Screening crystals of space group Imm2 for a target minimum optical phonon frequency

Which of 9 crystals of space group Imm2 has a minimum optical phonon frequency of 62.43 cm⁻¹, within 3.00 cm⁻¹? Candidates are calculated one at a time with PBEsol in the unnamed code. The following bulk moduli come from earlier calculations on the candidates.

| candidate | bulk modulus (GPa) |
|---|---|
| Al5AsP4 | 84 |
| Ga5As4P | 72 |
| GaIn2N3 | 150 |
| Ge3Sn3N8 | 196 |
| Ga2InSb3 | 48 |
| Ti2RuMoN2 | 259 |
| Al2Ga2InP5 | 82 |
| HfTaWC3 | 327 |
| ZrNb2CN2 | 295 |

Among crystals of space group Imm2, earlier results show that a higher bulk modulus mostly goes with a higher minimum optical phonon frequency. This guides the choice of candidates. The search starts with Ti2RuMoN2, whose minimum optical phonon frequency comes out as 173.86 cm⁻¹. The result lies above the target, so the search moves to a lower bulk modulus. Ga2InSb3, at 48 GPa, gives 43.20 cm⁻¹. The linear estimate from the last two results is a bulk modulus of about 79 GPa. The closest candidate left is Al2Ga2InP5, at 82 GPa, which gives 62.94 cm⁻¹. The crystal therefore meets the target 62.43 cm⁻¹, which completes the search.